**Step by step: choosing the pressure for a wanted lattice parameter c in BaSrZrTiO6 (Pmmm)**

The task was to find the pressure that brought the lattice parameter c of BaSrZrTiO6 (Pmmm) to 5.6942 Å, within 0.0040 Å. Each run was a PBE calculation done in VASP. We restricted ourselves to 0, 2, 4, 6 and 8 GPa, because no calculations could be carried out at any other setting.

We began with a run at 0 GPa, which gave 5.7826 Å.

We were too high at this stage. Since pressure usually shortens the lattice parameters, we moved to 4 GPa, on the side that should correct this. That run gave 5.7375 Å.

A linear estimate from the last two runs put the target near 7.8 GPa. We used 8 GPa, the closest setting we could take, and obtained 5.6970 Å.

That was close enough, and the search ended here.